## Identifying, among crystals of space group C2/m that contain nitrogen, a crystal with the required lattice parameter c

Calculations with SIESTA 5.4.2, using revPBE, are performed candidate by candidate in order to find which of 8 crystals of space group C2/m that contain nitrogen has a lattice parameter c of 5.99 Å, within 0.05 Å. For each candidate, the mean atomic mass is available beforehand, as shown below.

<table>
<tr><th>candidate</th><th>mean atomic mass (u)</th></tr>
<tr><td>Sr2HfSnN4</td><td>66</td></tr>
<tr><td>Zr5C2N3</td><td>52</td></tr>
<tr><td>Nb5C2N3</td><td>53</td></tr>
<tr><td>Sr2HfMoN4</td><td>63</td></tr>
<tr><td>Sr2ZrHfN4</td><td>63</td></tr>
<tr><td>Sr2HfTiN4</td><td>57</td></tr>
<tr><td>Ti5C2N3</td><td>31</td></tr>
<tr><td>TaNb2N3</td><td>68</td></tr>
</table>

In earlier results for crystals of space group C2/m that contain nitrogen, the mean atomic masses and lattice parameters c have mostly moved in opposite directions, a higher mean atomic mass usually meaning a smaller lattice parameter c. The selection follows this pattern.

For Zr5C2N3, the first crystal calculated, the lattice parameter c is 7.38 Å. Being too high, the result points towards a higher mean atomic mass. The choice falls on Sr2HfSnN4 (66 u), which gives 6.01 Å. This crystal therefore meets the requirement, and the search is complete.